We have 12 crystals of four elements and want the one whose minimum direct gap is 0.648 eV, within 0.090 eV. Each candidate gets its own LDA calculation in SIESTA, one after another. Each candidate's mean atomic mass is already available, as listed here:

```
candidate     structure  mean atomic mass (u)
Mg7PbTe2Se6        Amm2                    69
Cs2Pb2Br3Cl3         Cm                   103
ScAl2GaN4           R3m                    28
BaTi2PbO6        P4/mmm                    54
InAgSeS              Cc                    83
Hf2SiGeO8         I-4m2                    49
Mg5Hg3SeS7         P3m1                    64
TiIr2WO8           Cmm2                    62
HfTiPb2O6        P4/mmm                    74
ZnCd2Te2S          Imm2                    96
CaZr2PbO6        P4/mmm                    53
W2Te2SeS           P3m1                   122
```

What guides the choice is a trend in earlier results for crystals of four elements: where the mean atomic mass is higher, the minimum direct gap is mostly smaller.

Beginning with Mg7PbTe2Se6, we get a minimum direct gap of 2.062 eV. We're above the target, so we pick ZnCd2Te2S, whose mean atomic mass of 96 u is higher. That gives 0.655 eV. This is the one we wanted, and the search ends after two runs.